Adjusting the share of Si replaced by Sn to reach a set mean nearest-neighbour distance in SiSeS (P1)

To establish the share of Si replaced by Sn that gives SiSeS (P1) a mean nearest-neighbour distance of 2.213 Å (tolerance 0.007 Å), a series of PBEsol calculations was performed with VASP. Runs are available at 0, 25, 50, 75 and 100 % and at no other settings.

The search started at 100 %, where the value obtained was 2.460 Å. An extreme setting was used for the first run, and its value exceeded the target. The remaining candidates therefore all lay to one side of it. Moving to 50 % gave 2.232 Å. The change was in the correct direction but insufficient, and we therefore proceeded to 0 %, which yielded 2.193 Å. A linear estimate based on the last two runs places the target near 26 %. We therefore calculated at 25 %, the closest available setting, and obtained 2.211 Å. With this value inside the tolerance, the search was concluded.

A complete record of these runs, given in the order in which they were performed, appears in the table below.

| share replaced (%) | mean nearest-neighbour distance (Å) |
|---|---|
| 100 | 2.460 |
| 50 | 2.232 |
| 0 | 2.193 |
| 25 | 2.211 |